### A target density among crystals of three elements

Among 10 crystals of three elements, we look for one with a density of 4.386 g/cm³ ± 0.200 g/cm³. Candidates are calculated one by one with PBE in the unnamed plane-wave code.

Already known for every candidate is its mean atomic mass:

| candidate | structure | mean atomic mass (u) |
|---|---|---|
| Hf3Si2N | Pmmm | 100.94 |
| TiTe3Se | P4mm | 101.93 |
| TaCuP2 | R-3m | 76.61 |
| TaBiO | P-6m2 | 135.31 |
| KNbC | P4/mmm | 48.01 |
| SrAl3O2 | P6mm | 33.43 |
| LaAl3N2 | I4mm | 41.31 |
| Zn2CdSe3 | I-4m2 | 80.01 |
| Na3Zn2N | P4/mmm | 35.62 |
| MgPtS3 | P6/mmm | 63.11 |

Earlier results for crystals of three elements show that those with a higher mean atomic mass mostly have a higher density. This guides the choice. The search starts with TaBiO, which gives 12.352 g/cm³. Since the value is too high, the next candidate has a lower mean atomic mass: KNbC, with 48.01 u. Result: 3.066 g/cm³. Drawing a straight line through the last two results gives a mean atomic mass of about 60.42 u. The closest remaining crystal is MgPtS3, at 63.11 u, with 4.351 g/cm³. This is the crystal sought, and the search stops here after three runs.